Tuning the band gap of PbSb2O6 (R-3m) by pressure

The task is to locate the pressure at which PbSb2O6 (R-3m) reaches a band gap of 2.256 eV, with a tolerance of 0.008 eV. Calculations were done with PBE in CP2K. Only the following settings can be checked: 0, 1.5, 3 and 4.5 GPa.

The first run, at 1.5 GPa, gives 2.163 eV. Since the value is too low and the direction is not yet known, a second run was made at 0 GPa. It gives 2.101 eV.

Reversing direction to 3 GPa yields 2.223 eV. On a linear estimate the target lies at about 3.8 GPa. Running at the nearest available setting, 4.5 GPa, yields 2.259 eV. That is within tolerance of the target, so the search stops here.